The aim is to find the share of Au replaced by Hg at which the lattice parameter a of CuAuSn2 (P-3m1) reaches 4.262 Å, within 0.002 Å. This is determined by calculations with PET-MAD-S 1.6 in UPET. Runs can be performed at 0, 11.11, 16.67 and 25 %, and at no other setting.

The first run, at 16.67 %, gives 4.282 Å. Being too high, and with the direction not yet known from one run, the result calls for a second run at 0 %. This gives 4.263 Å. This lies within the tolerance of the target value, and the search ends here.